Which of 12 crystals of three elements has a minimum direct gap of 1.0 eV, to within 0.2 eV? The minimum direct gap is obtained candidate by candidate from HSE06 calculations in VASP. A relaxation with PBEsol preceded these calculations and supplied the crystal structures. The mean atomic mass of each candidate is already known and is listed below.

```
candidate              mean atomic mass (u)
LiSbTe2 (R-3m)                           96
SrZrO3 (R3c)                             45
BaCu2S2 (I4/mmm)                         66
Ga2Si2O7 (C2/m)                          28
Hf3TiO8 (P-4m2)                          59
GaInP2 (R3m)                             62
LaNiSb (half-Heusler)                   106
MgBi2O6 (C2/m)                           60
LiPN2 (I-42d)                            16
Mg2CdO3 (I4/mmm)                         35
LiZnAs (half-Heusler)                    49
LaScO3 (P6_3/mmc)                        46
```

Among crystals of three elements, a higher mean atomic mass has in earlier results mostly gone together with a smaller minimum direct gap, and the selection follows this relation. The first candidate is BaCu2S2, with a minimum direct gap of 1.3 eV. Since the result is too high, LiSbTe2 is chosen next for its higher mean atomic mass (96 u). Its calculation yields 1.1 eV. The result matches the target of 1.0 eV within the tolerance, so this is the crystal that was looked for.